We search 12 crystals of three elements for a bulk modulus of 118.2 GPa. The tolerance is 7.0 GPa. Candidates are calculated one after the other with PET-OMat-S in UPET 0.3.1. The table lists the volume per atom of each candidate, taken from earlier calculations.

```
candidate          volume per atom (Å³)
CuPdSn2 (P-3m1)                   20.04
CoNi2Ge6 (Immm)                   15.35
TiAlPt2 (P4/mmm)                  15.06
Ga2In3P5 (R3m)                    24.20
TaNbC (Pm)                        14.13
MgCuO2 (Amm2)                     11.17
Ga3Co2Ir (P4/mmm)                 12.78
EuMnSb2 (I4/mmm)                  26.48
LiAgSe (P2_1)                     19.23
KTlO2 (Fd-3m)                     28.88
CdHg5S6 (P31m)                    26.87
HfV3O8 (Pmmm)                     10.95
```

In earlier results for crystals of three elements, a lower bulk modulus mostly comes with a larger volume per atom. Candidates are chosen with this in mind.

A first calculation, for CdHg5S6, gives 50.5 GPa. Since this is too low, a crystal with a smaller volume per atom is taken next: CuPdSn2, with a volume per atom of 20.04 Å³, which gives 87.1 GPa. A straight line through the last two results puts the target at a volume per atom of about 14.24 Å³. Of the remaining candidates, TaNbC comes nearest, at 14.13 Å³. It gives 219.8 GPa. The last two results suggest, by a linear estimate, a volume per atom of about 18.65 Å³. LiAgSe is closest among those left, at 19.23 Å³. It yields 34.5 GPa. A straight line gives about 16.93 Å³ for the volume per atom. Among the remaining crystals, CoNi2Ge6 (15.35 Å³) is nearest. The result is 120.5 GPa. It meets the target within the tolerance. The search ends after five runs.